# Cu3Ag3Bi2 (Pmm2): determination of the biaxial strain in the (001) plane that yields a specified strain normal to the plane

For Cu3Ag3Bi2 (Pmm2), the biaxial strain in the (001) plane was sought at which the strain normal to the plane equals 4.0 % to within 0.6 %, using UPET with PET-MAD-S 1.6. Only the settings -3, -1.5, +1.5 and +3 % can be used for the runs.

At +1.5 %, the first calculation yielded −2.4 %. Because a crystal that is stretched in a plane usually gets thinner across it, a result that is too low indicates on which side the next setting lies. −1.5 % was therefore run, giving 2.6 %. A straight line through the last two runs reaches the target at about −2.3 %. The nearest available setting, −3 %, gave 5.7 %. It was found that 4.0 % falls between the results for −3 % and −1.5 %, which are neighbouring settings, while neither result is within the tolerance. The search was therefore ended without a match. −1.5 % is the closest, at 2.6 %. A linear estimate places the target at about −2.2 %.